Task: find the biaxial strain in its plane that gives FeCoO4 (single layer) a film height of 1.74 Å, within 0.01 Å. The answer comes from LDA calculations done in the unnamed plane-wave code. The search is limited to the settings 0, +1, +2 and +4 %, since runs are possible there and nowhere else.

The search starts at 0 %. The result is 1.88 Å. The result of the first run, taken at an end of the available settings, is too high. This leaves the settings on one side only. With +1 %, the calculation gives 1.84 Å. By a linear estimate from the last two runs, the target lies at about +3.5 %. The next run uses the nearest setting, +4 %, and gives 1.74 Å. This is within the tolerance. The search is complete.